The question addressed here is the biaxial strain in the (0001) plane needed for the in-plane stress of Ba2LaIrO6 (R-3) to reach -1.7 GPa within 0.4 GPa. It is answered by PBE calculations run in SIESTA 5.4.2. Calculations are available only at -2.4, -1.2, +1.2 and +2.4 %.

The first run, at +1.2 %, gives 2.0 GPa. So far the value is too high. It is known that more stretching needs more tensile stress. The next run accordingly used -1.2 % and obtained -1.8 GPa.

The value falls within the tolerance, which ends the search after two runs. Interpolation between the runs places the exact value of -1.7 GPa at about -1.14 %.